The question was which biaxial strain in the (001) plane brings the minimum direct gap of GaAlN2 (Cm) to 3.003 eV, give or take 0.006 eV. I answered it with PBEsol runs in VASP. We can only run it at -2.4, -1.6, -0.8 and 0 %.

First I tried 0 %. The result was 2.917 eV. Since the first setting sits at the edge of the range and fell short, only one direction is open. I ran -1.6 % next. The result is 3.004 eV. This lies within the tolerance of the target. The search took two runs. Between the runs, an interpolation puts exactly 3.003 eV near -1.582 %.